Goal: the biaxial strain in the (100) plane at which the volume per atom of HfCoNiSi2 (I-4m2) reaches 13.29 Å³, within 0.02 Å³. Calculations use PBEsol in VASP. The available settings are -1.5, -0.75, 0, +0.75 and +1.5 %. No others can be run.

Run 1, at 0 %: 13.09 Å³. Stretching a crystal usually gives it more volume. The value so far is too low. So +0.75 % is tried next. It gives 13.19 Å³. A straight line through the last two runs reaches the target at about +1.50 %. The nearest available setting is +1.5 %. It gives 13.29 Å³. This is within the tolerance. The search ends here.

The table below gives every run described above, in order.

```
strain (%)  volume per atom (Å³)
0                          13.09
0.75                       13.19
1.5                        13.29
```